**Sifting through crystals with the spinel structure for a given lattice parameter a**

The search here runs through 10 crystals with the spinel structure, looking for a lattice parameter a of 8.36 Å within 0.09 Å. Each candidate is calculated in turn with PET-MAD-S 1.6, using UPET.

The table below lists the mean atomic mass of each candidate, known beforehand.

```
candidate  mean atomic mass (u)
ZrHf2N4                    72.0
MgSc2S4                    34.6
LiTi2O4                    23.8
Mg2TiO4                    22.9
Hf2SiN4                    63.0
Ge2SiN4                    32.8
CaIn2O4                    47.7
In2CdS4                    67.2
Na2MoO4                    29.4
Na2WO4                     42.0
```

Earlier results for crystals with the spinel structure show that those with a higher mean atomic mass mostly have a larger lattice parameter a as well, which helps guide the choice. A calculation for Na2MoO4 opens the search and yields 9.05 Å. Since the value is above the target, Mg2TiO4 follows, its mean atomic mass of 22.9 u being lower. It returns 8.39 Å. This crystal fits, and the search ends here.